We look for the share of K replaced by Na that brings the lattice parameter b of K3SbO4 (P2/c) to 6.5672 Å. A deviation of 0.0400 Å is allowed. The method is MACE-MPA-0+D3(BJ), in MACE. We can run the calculation at 0, 50, 83.3 and 100 % only.

Start at 50 %. The result is 7.2045 Å. Too high. One point cannot show the direction. We try 0 % and get 7.3966 Å. Wrong direction. The next run is at 83.3 %, on the other side. It gives 6.7095 Å. The last step helped, but more is needed. So the next run is at 100 %. It gives 6.5822 Å. This is within the tolerance. The search ends.